Which of the 12 lanthanum-doped crystals has a change in volume per atom of 5.0 %? A result within 0.2 % is accepted, and the change in volume per atom is obtained for each candidate separately from PBEsol calculations in VASP.

For each candidate, the distance to the site's neighbours has been calculated previously. These values are collected in the table.

\begin{tabular}{lrrr}
\hline
candidate & crystal structure & defect & mean distance to neighbours (Å) \\
\hline
SrB6 & Pm-3m & La-doped, cell of 56 atoms & 3.06 \\
BaSrAlGa3 & P3m1 & La-doped, cell of 24 atoms & 3.38 \\
BaNi2P4 & I4/mmm & La-doped, cell of 28 atoms & 3.46 \\
BaCu2S2 & I4/mmm & La-doped, cell of 25 atoms & 3.12 \\
YB2C2 & P4/mbm & La-doped, cell of 40 atoms & 2.75 \\
Ti3AlC & Pm-3m & La-doped, cell of 40 atoms & 2.33 \\
Sc2Si2O7 & Fd-3m & La-doped, cell of 44 atoms & 2.27 \\
Ba2ZrTiO6 & Fm-3m & La-doped, cell of 40 atoms & 2.79 \\
YTaBe2Si2 & P-3m1 & La-doped, cell of 24 atoms & 3.01 \\
MgZn3O4 & P3m1 & La-doped, cell of 32 atoms & 2.23 \\
NaCu2 & cubic Laves & La-doped, cell of 24 atoms & 3.05 \\
CaHF & half-Heusler & La-doped, cell of 24 atoms & 2.41 \\
\hline
\end{tabular}

For lanthanum-doped crystals, earlier results indicate that the change in volume per atom is mostly smaller where the distance to the site's neighbours is larger. This trend is used in choosing the next candidate.

For La-doped Ba2ZrTiO6, taken first, the change in volume per atom comes out as -0.6 %. A value below the target calls for a crystal with a smaller distance to the site's neighbours. The choice falls on La-doped MgZn3O4 (2.23 Å), which yields 5.0 %. This crystal is therefore the one sought, and the search is ended.